In this example, runs with LDA in CP2K are made at different settings of thickness of a film with (101) faces until the density of states near the Fermi level of Zr2Al (I4/mcm) lies within 0.020 states/eV per atom of 1.500 states/eV per atom. The structures used here come from an earlier relaxation with PBE. The admissible settings are 4.2, 8.5, 12.7 and 16.9 Å, and no values between them are computed.

At 12.7 Å, the starting point, the result is 1.150 states/eV per atom.

The result falls short of the target, but from one run alone the direction of change is unknown. A second run at 8.5 Å gives 1.191 states/eV per atom.

The change was in the right direction but too small. Going on to 4.2 Å gives 1.496 states/eV per atom.

The result lies within the tolerance of the target value, and the search stops after three runs.

The table below lists all runs described above, in the order in which they were made.

| thickness (Å) | DOS within 0.2 eV of the Fermi level (states/eV per atom) |
|---|---|
| 12.7 | 1.150 |
| 8.5 | 1.191 |
| 4.2 | 1.496 |